This section describes a search for the biaxial strain in the (0001) plane that brings the density of Nb3CN2 (P-6m2) to 7.954 g/cm³, within 0.030 g/cm³. All runs use PET-OMat-S in UPET. The set of admissible settings is restricted to -4.5, -3, -1.5 and 0 %.

A first calculation is carried out at -3 %. It gives 8.156 g/cm³. At this stage the result is too high. It is known that stretching a crystal usually lowers its density. The search therefore moves to 0 %, where the calculated value is 7.784 g/cm³. On a linear estimate from the last two runs, the target lies near -1.4 %. The closest setting available is -1.5 %, and the result there is 7.968 g/cm³. The result matches the target within the tolerance, and the workflow stops after three runs.